Finding the biaxial strain in the plane normal to [001] at which ZnSiP2 (chalcopyrite) reaches the wanted volume per atom

I search for the biaxial strain in the plane normal to [001] that gives ZnSiP2 (chalcopyrite) a volume per atom of 19.47 Å³, within 0.04 Å³. The runs use PBE in the unnamed plane-wave code. Keep in mind that the setup allows -3.69, -2.84, -2.41, 0 and +0.54 % and nothing else.

Starting at 0 %, I get a value of 19.34 Å³. The value so far is too low. Since stretching a crystal usually gives it more volume, I move to +0.54 %, which gives 19.45 Å³. That result is close enough to 19.47 Å³, and the search ends after two runs.